Here we search 11 crystals that contain tellurium for one whose effective hole mass comes to 0.14 mₑ within 0.01 mₑ. Calculations with r2SCAN in VASP are run for one candidate at a time.

Before starting, it helps to look at the minimum direct gap of the candidates, which earlier calculations have already provided.

| candidate | minimum direct gap (eV) |
|---|---|
| Ge2Sn2Te3Se (Cm) | 0.61 |
| Mg6Te2Se3S (P3m1) | 2.19 |
| Cd4Te3Se (P-4m2) | 1.02 |
| BeCd4Te3Se2 (Cm) | 1.09 |
| Cd5Hg2Te6Se (Imm2) | 0.54 |
| Na2AlGaTe4 (Pc) | 2.21 |
| Mg4Te2SeS (C2/m) | 1.04 |
| MgCdHgTe3 (P3m1) | 0.68 |
| Cd6TeSe5 (Cm) | 0.83 |
| Zn3HgTe4 (P3m1) | 0.82 |
| Sc2TeS2 (Immm) | 1.58 |

Earlier results for crystals that contain tellurium show that those with a larger minimum direct gap mostly have a larger effective hole mass. We used this to guide our choice of candidates.

We start with Mg6Te2Se3S. Its effective hole mass is 0.55 mₑ. That is too high. The next candidate should have a smaller minimum direct gap, so we choose Ge2Sn2Te3Se, with 0.61 eV, and obtain 0.25 mₑ. That lies above the target, so we move to Cd5Hg2Te6Se, which has a smaller minimum direct gap of 0.54 eV. The calculation gives 0.14 mₑ. This crystal fulfils the target of 0.14 mₑ. It is the one we were looking for, found after three runs.